## Selecting, from crystals that contain strontium, a crystal of given mean nearest-neighbour distance

Calculations with PET-OMAD-S in UPET 0.3.1 are used to find, among 15 crystals that contain strontium, a crystal with a mean nearest-neighbour distance of 2.93 Å, within 0.05 Å. The candidates are treated one at a time. The following table lists the known mean atomic mass of each candidate.

| candidate | structure | mean atomic mass (u) |
|---|---|---|
| SrZnAsF | P4/nmm | 61.7 |
| Sr6SnPbO2 | Fm-3m | 88.4 |
| Sr2MgTeO6 | P4/mmm | 42.3 |
| Sr2CaBiN | P4/mmm | 87.7 |
| SrCN2 | R-3m | 31.9 |
| Ba2SrCaTi4O12 | I4/mmm | 39.3 |
| Ba3SrCl8 | Pm-3m | 65.3 |
| BaSrTi2O6 | P4mm | 41.7 |
| BaSrPt2As2 | P-3m1 | 127.5 |
| BaSr2Sn3O9 | P4/mmm | 54.2 |
| Ba2SrTi3O9 | Amm2 | 43.3 |
| Sr3VPO8 | R3m | 36.4 |
| SrAuSb | P6_3/mmc | 135.5 |
| SrCu2SiS4 | I-42m | 46.4 |
| Sr2OsH6 | Fm-3m | 41.3 |

Among crystals that contain strontium, a higher mean atomic mass has generally been found to accompany a larger mean nearest-neighbour distance in earlier results. The selection of candidates is guided accordingly. As the first candidate, Ba2SrTi3O9 is calculated, yielding a mean nearest-neighbour distance of 2.06 Å. Since the result falls short of the target, the next candidate is chosen with a higher mean atomic mass. This is BaSrPt2As2, with a mean atomic mass of 127.5 u, and its calculation yields 2.77 Å. To raise the result, a candidate with a higher mean atomic mass is selected, namely SrAuSb (135.5 u). It yields 2.95 Å. The deviation from the target lies within the tolerance. This crystal is accordingly the one sought, found after three runs.